The question is at which thickness of a hydrogen-capped film with (10-10) faces the ionisation energy of Si (P6_3/mmc) reaches 4.427 eV, within 0.010 eV. I answered it with PBEsol calculations in ABINIT 10.8.3. Only 6.6, 10, 13.3 and 16.6 Å are available as settings for the runs.

At 6.6 Å, the first calculation gives 4.661 eV.
The opening run was at the limit of the settings and gave too high a value. All other settings are therefore on the same side, and 13.3 Å came next. It returned 4.466 eV.
Still short of the target, though moving the right way. A run further on at 16.6 Å gives 4.426 eV.
That is within the tolerance, so the search stops here.